# Searching among crystals that contain oxygen for a target density

The aim is to find which of 10 crystals that contain oxygen has a density of 5.447 g/cm³, within 0.200 g/cm³. The density is calculated for one candidate at a time with r2SCAN in VASP 6.6.1.

The following table gives the known mean atomic mass of each candidate.

```
candidate               mean atomic mass (u)
SiO2 (P1)                               20.0
Sr2MgTeO6 (P4/mmm)                      42.3
Ba2NbBiO6 (Amm2)                        67.3
HfSnO3 (R3m)                            69.0
Ca3ZnO4 (Cmmm)                          31.2
Ba4ZrTiSn2O12 (I4/mmm)                  55.9
Ba2GaOsO6 (Fm-3m)                       63.1
LaTaSiGeO8 (I-4m2)                      45.7
MgCd3O4 (Amm2)                          53.2
LaAlAu2O4 (C2/m)                        78.0
```

Among crystals that contain oxygen, a higher mean atomic mass has mostly come with a higher density in earlier results. The search used this to decide which candidate to try.

Ba4ZrTiSn2O12 is calculated first, with a result of 6.650 g/cm³.

Because this is too high, we move to a lower mean atomic mass and calculate LaTaSiGeO8, whose mean atomic mass is 45.7 u. This gives 6.164 g/cm³.

A straight line through the last two results puts the target at a mean atomic mass of about 30.7 u. Of the remaining candidates, Ca3ZnO4 comes nearest (31.2 u), and it gives 4.043 g/cm³.

The last two results give a linear estimate of about 40.8 u for the mean atomic mass. Among the candidates left, Sr2MgTeO6 is closest with 42.3 u, and its result is 5.436 g/cm³.

This crystal meets the target within the tolerance, which ended the search after four runs.